Screening crystals of space group C222 for a specified density of states near the Fermi level

For 15 crystals of space group C222, the aim was to find one with a density of states near the Fermi level of 0.26 states/eV per atom, within 0.01 states/eV per atom. The density of states near the Fermi level was obtained one candidate at a time, with PBE in Quantum ESPRESSO. For each candidate the volume per atom was known beforehand from earlier calculations, as shown in the following table.

| candidate | volume per atom (Å³) |
|---|---|
| Ti2NbGe6 | 16.206 |
| Zr2NbGe6 | 17.645 |
| Ta2NbGe6 | 16.385 |
| HfV2O6 | 20.712 |
| CuAuSn8 | 25.392 |
| Ti2NbSi6 | 14.367 |
| HfNb2O6 | 23.924 |
| NbMo2Ge6 | 15.714 |
| In8CuAu | 24.980 |
| AuPdSn8 | 25.526 |
| NiAuSn8 | 24.951 |
| PdPtSn8 | 24.903 |
| ZrTa2Si6 | 15.238 |
| In2SbAs | 25.884 |
| NbW2Si6 | 13.931 |

In the search, use was made of earlier results for crystals of space group C222, which show that a higher density of states near the Fermi level is mostly found together with a larger volume per atom.

A value of 0.42 states/eV per atom was obtained for In2SbAs, the first candidate. To bring the result down, Ta2NbGe6 was taken next, as its volume per atom of 16.385 Å³ is smaller. It gave 0.39 states/eV per atom. The result exceeded the target, and NbW2Si6, whose volume per atom was 13.931 Å³, was chosen for its smaller volume per atom. It gave 0.25 states/eV per atom. This lies within the tolerance, and the search was stopped after three runs, with this crystal as the result.